# Adjusting biaxial strain in the (100) plane to reach a given volume per atom in MgZn4O5 (Cm)

At which biaxial strain in the (100) plane does MgZn4O5 (Cm) have a volume per atom of 11.84 Å³, within 0.01 Å³? This is determined with rigid-ion Morse calculations in LAMMPS. Only the following settings are available for runs: -0.5, 0, +0.5 and +1 %.

Run 1 is at -0.5 %: 11.70 Å³. Stretching a crystal usually gives it more volume. As the value is too low, 0 % is the next setting to try. It gives 11.75 Å³. The last two runs, joined by a straight line, meet the target at roughly +0.90 %. The next run is at +1 %: 11.84 Å³. With this result inside the tolerance, the search ends. It took three runs.